The aim was to find the biaxial strain in the (0001) plane at which La2SO2 (P-3m1) attained a density of 5.550 g/cm³ within 0.010 g/cm³. Calculations were performed with r2SCAN in VASP. Only the settings 0, +1.5, +3 and +4.5 % were available for the calculations.

A first calculation was performed at 0 % and yielded 5.735 g/cm³. Because stretching a crystal usually lowers its density and the last result was too high, the search proceeded to +3 %. This run gave 5.546 g/cm³. This result, 5.546 g/cm³ at +3 %, satisfied the target of 5.550 g/cm³, and the search ended after two runs. From interpolation between the runs, the exact target of 5.550 g/cm³ was estimated at about +2.94 %.